At which strain along [001] under uniaxial stress does Mg2Pb (antifluorite) have a uniaxial stress of 0.8 GPa? Tolerance 0.1 GPa. Runs use PET-OMat-S in UPET 0.3.1. We can compute at -3, -1.5, +1.5 and +3 % and at no other settings.

At -3 % the value is -1.3 GPa. -1.5 % is next, because more stretching needs more tensile stress and the value so far is too low. It gives -0.7 GPa. Still short of target. Pushed on to +3 %. Result is 1.3 GPa. A line through the last two points hits the target near +1.9 %. Closest option is +1.5 %. Got 0.7 GPa. Target met. +1.5 % gives 0.7 GPa. Total: four runs.